### Searching crystals that contain sulfur for a wanted density

Among 12 crystals that contain sulfur, we look for one whose density comes to 7.893 g/cm³, with a tolerance of 0.200 g/cm³. We compute the density candidate by candidate, using PET-MAD-S 1.6+D3(BJ) in UPET. Each candidate comes with a known mean atomic mass, listed in the table below.

| candidate | structure | mean atomic mass (u) |
|---|---|---|
| WMo3Se2S6 | Pmm2 | 68 |
| W2Mo2Se7S | P3m1 | 95 |
| Mg2TeS | P3m1 | 52 |
| CaBiS2F | P4/nmm | 66 |
| W4Se5S3 | Pm | 102 |
| Hg4Se3S | P-1 | 134 |
| W3TeS5 | Cm | 93 |
| Sn4SeS7 | Pm | 65 |
| Bi4Te3Se2S | Pm | 141 |
| Sb2TeSeS | R3m | 96 |
| Sn4Se3S5 | Cm | 73 |
| Mg2Zn3SeS4 | R3m | 45 |

Earlier results for crystals that contain sulfur show that those with a higher mean atomic mass mostly have a higher density. I use this to guide the choice.

The search opens with Mg2Zn3SeS4, which gives 3.557 g/cm³.

This is below the target, so we pick a crystal with a higher mean atomic mass next: W4Se5S3, with a mean atomic mass of 102 u. It gives 8.623 g/cm³.

This is above the target, so we pick a crystal with a lower mean atomic mass next: W3TeS5, with a mean atomic mass of 93 u. It gives 8.003 g/cm³.

The search stops here, after three runs, because this crystal meets the target closely enough.